Using PBEsol in GPAW 26.7.0, we calculate the minimum direct gap of candidates from a set of 14 crystals that contain germanium, one at a time, until one lies within 0.10 eV of 4.03 eV.

The table below lists the mean atomic mass of each candidate, which is already known.

```
candidate	structure	mean atomic mass (u)
Zn2GeO3	Cm	41.90
CsGeI2Br	Pmmm	107.85
SiGePbN4	Pm	51.99
Tl2Ge2Br3Cl3	P-4m2	90.01
Y3Ge6N11	P4bm	42.83
Mg2SiGeO6	R3	24.53
Si7Ge	Amm2	33.65
Li2GePbSe4	I-4	76.20
GeSe4C	C2/m	66.75
GeCN2O	P2_1	25.73
WGe2O5	C2/m	51.14
Cs2Ge2Br3Cl3	P4mm	75.71
Ag2Ge2O3	R-3m	58.43
Y2Ge2O7	Fd-3m	39.55
```

Within crystals that contain germanium, earlier results link the two properties. Crystals with a higher mean atomic mass mostly have a smaller minimum direct gap, and we pick the next candidate with this in mind. We start with CsGeI2Br, which gives 1.68 eV. We are below the target. The next crystal, GeSe4C, has a lower mean atomic mass (66.75 u) and gives 0.58 eV. The result for GeSe4C breaks the rule of thumb, a reminder that the mean atomic mass is not the only factor. The search continues. To bring the result up, we choose Mg2SiGeO6, whose mean atomic mass of 24.53 u is lower. Its result is 4.73 eV. From a straight line through the last two results, the target should sit at a mean atomic mass of about 31.65 u. Si7Ge, with 33.65 u, is the nearest remaining candidate and gives 0.52 eV. Fitting a straight line to the last two results gives a mean atomic mass of about 26.05 u. The best match left is GeCN2O (25.73 u), which comes out at 4.10 eV. With this result, the crystal we were after has been found.